For CoO (rock salt), the goal is a work function of 4.585 eV, with a tolerance of 0.005 eV. The setting to vary is the thickness of a film with (001) faces, and each run is a PBEsol calculation in VASP 6.6.1. The available runs cover 4.2, 8.4, 12.5 and 16.7 Å and nothing in between.

We start at 16.7 Å and obtain 4.489 eV. The search began at one boundary of the settings, where the value proved too low. Moving to the only side left, it tries 8.4 Å and finds 4.513 eV. The value moved toward the target without reaching it. Going further on, to 4.2 Å, gives 4.582 eV. With the target reached within the tolerance, no further runs are needed. In total the search took three runs.